From a set of 10 films that contain oxygen, a crystal with an electron affinity of 3.4 eV (tolerance 0.1 eV) is sought. The calculations are carried out with AM05 in Quantum ESPRESSO, for one candidate at a time. The structural parameters on which these values rest were obtained in an earlier relaxation with PBEsol.

Earlier calculations provide the band gap for every candidate, as given in the following table.

\begin{tabular}{lrrr}
\hline
candidate & crystal structure & film & band gap (eV) \\
\hline
TiO2(010) & Pbca & 13.8 Å & 2.32 \\
SiO2(100) & P4\_12\_12 & 10.1 Å & 2.34 \\
TiSiO4(001) & P2\_1 & 4.8 Å & 1.06 \\
Al2O3(001) & C2/m & 10.9 Å & 2.72 \\
CdGeSnO4(010) & – & 10 Å, Ge at the surface & 1.48 \\
GeO2(001) & rutile & 7.2 Å & 0.57 \\
Cd2SnO4(010) & – & 10 Å, Cd at the surface & 0.68 \\
Al3GaO6(100) & – & 12 Å, Ga at the surface & 3.65 \\
ScInO3(001) & C2/m & 13.1 Å & 2.76 \\
ZnO(110) & zinc blende & 9.7 Å & 1.16 \\
\hline
\end{tabular}

Earlier results for films that contain oxygen show that those with a larger band gap mostly have a smaller electron affinity. This trend guides the choice of the next candidate.

The initial calculation, for ScInO3(001), returns 3.6 eV.

That is too high, so the next candidate has a larger band gap: Al3GaO6(100), at 3.65 eV. It gives 3.4 eV.

This is close enough to the target of 3.4 eV, and the search concludes with this crystal after two runs.